# Screening crystals of three elements for a crystal with a given elastic constant C33

We screen 10 crystals of three elements for an elastic constant C33 of 80.3 GPa, allowing 10.0 GPa, with sequential PET-MAD-S 1.6+D3(BJ) calculations in UPET 0.3.1.

We list the mean nearest-neighbour distance of all candidates, taken from earlier calculations, in the table below.

\begin{tabular}{lr}
\hline
candidate & mean nearest-neighbour distance (Å) \\
\hline
KLuS2 (R-3m) & 2.802 \\
GaBP2 (R3m) & 2.065 \\
BiTeF (P6\_3mc) & 2.690 \\
In3As2P (I-4m2) & 2.592 \\
Al7Sb4P3 (R3m) & 2.480 \\
Li3BiTe3 (R3c) & 2.752 \\
Al3Ga5S8 (P3m1) & 2.320 \\
Al5GaN6 (P31m) & 1.887 \\
Mg3ZnI8 (P-3m1) & 2.878 \\
Al5AsN4 (I-4) & 1.953 \\
\hline
\end{tabular}

The choice of candidates follows a trend seen in earlier results for crystals of three elements. In these, a larger mean nearest-neighbour distance usually comes with a lower elastic constant C33.

The first candidate is BiTeF, whose elastic constant C33 comes out at 30.8 GPa. To bring the value up, we move to In3As2P, which has a smaller mean nearest-neighbour distance (2.592 Å). Its result is 81.8 GPa. This crystal is therefore the one we look for, and the search ends.